### Locating the biaxial strain in the (001) plane at which Ga5As4P (I-4) attains a given strain normal to the plane

To establish the biaxial strain in the (001) plane that gives Ga5As4P (I-4) a strain normal to the plane of -0.6 % (tolerance 0.1 %), a series of PBE calculations was performed with Quantum ESPRESSO. Runs are available at -1.5, -0.75, +0.75 and +1.5 % and at no other settings.

We began at +1.5 %, which yielded -1.3 %.

The current result was too low, and given that a crystal that is stretched in a plane usually gets thinner across it, the appropriate next setting was +0.75 %. This run returned -0.6 %.

The result is within the tolerance, and no further runs were needed. In total the search took two runs.